Our question is which of 11 crystals that contain zirconium has a volume per atom equal to 23.987 Å³, within a tolerance of 0.200 Å³. We answer it by calculating one candidate at a time, with r2SCAN+D3(BJ) in VASP.

To guide the search we use the mean atomic mass, which is known for each candidate and shown in the following table.

```
candidate,structure,mean atomic mass (u)
ZrMo2O8,P-3m1,37.4
ZrHfS4,P1,66.3
ZrTiI8,C2,115.4
ZrHf2Te3Se2S,Cm,113.4
ZrSe3,P2_1/m,82.0
ZrTaSe4,P2/m,98.0
Zr2TeSe3,P3m1,91.2
ZrHfS4,P2/m,66.3
ZrHfS4,P-1,66.3
Zr2HfSnSe8,Cm,92.6
ZrSn3S8,C2/m,58.7
```

Within crystals that contain zirconium, earlier results show that the volume per atom is mostly larger when the mean atomic mass is higher. This observation guides the choice that follows.

A first calculation is made for ZrMo2O8. The result is 15.653 Å³. Since the value is too low, the next candidate should have a higher mean atomic mass. We take ZrHfS4 (P1) (66.3 u) and find 22.434 Å³. We are below the target, so we look for a higher mean atomic mass. The choice falls on ZrSe3, with 82.0 u, which gives 23.951 Å³. Its value matches the target of 23.987 Å³ within the tolerance, so this crystal is the one we sought.